Candidates from films with (001) faces for a given surface energy

Using GPAW with r2SCAN, candidates among 14 films with (001) faces are calculated one by one until one has a surface energy of 1.1 J/m², within 0.1 J/m².

Known mean nearest-neighbour distance values for the candidates, from earlier calculations:

```
candidate     crystal structure    film  mean nearest-neighbour distance (Å)
AlMoB(001)                 Cmcm   4.6 Å                               2.1359
TiCu2(001)                 Cmcm   4.4 Å                               2.5163
Au(001)                     fcc  10.3 Å                               2.9103
SnSe(001)             rock salt  12.0 Å                               2.7115
W2MoSi6(001)               C222  13.2 Å                               2.4997
AlN(001)              rock salt  14.2 Å                               2.0146
Zr(001)                     fcc   8.9 Å                               3.0856
PbSe(001)             rock salt   6.2 Å                               2.7891
RuAs(001)                  Pnma   9.5 Å                               2.4442
Cu(001)                     fcc   5.5 Å                               2.5088
ZnS(001)               P4_2/mnm  11.4 Å                               2.2637
CsI(001)              rock salt   7.8 Å                               3.8325
GeC(001)              rock salt  15.2 Å                               2.1537
NaI(001)              rock salt  12.8 Å                               3.1899
```

Among films with (001) faces, a larger mean nearest-neighbour distance mostly goes with a lower surface energy, according to earlier results. The choice follows this.

For TiCu2(001), taken first, the surface energy is 1.7 J/m². Since the value is too high, a crystal with a larger mean nearest-neighbour distance is chosen next. This is Au(001), with 2.9103 Å, and it gives 1.0 J/m². This crystal fits the target, and the search ends after two runs.